### Control of lattice parameter a in AlGaIn2S6 (P-6m2) by pressure

In this example, runs with PBEsol in SIESTA 5.4.2 are made at different settings of pressure until the lattice parameter a of AlGaIn2S6 (P-6m2) lies within 0.003 Å of 3.952 Å. The admissible settings are 0, 1, 2 and 4 GPa, and no values between them are computed.

The search starts at 0 GPa. The result there is 3.985 Å.

Result so far: too high. Physical basis for the next step: pressure usually shortens the lattice parameters. Next setting: 2 GPa, giving 3.953 Å.

Since this value is within the tolerance, no further run is needed. In total, the search took two runs.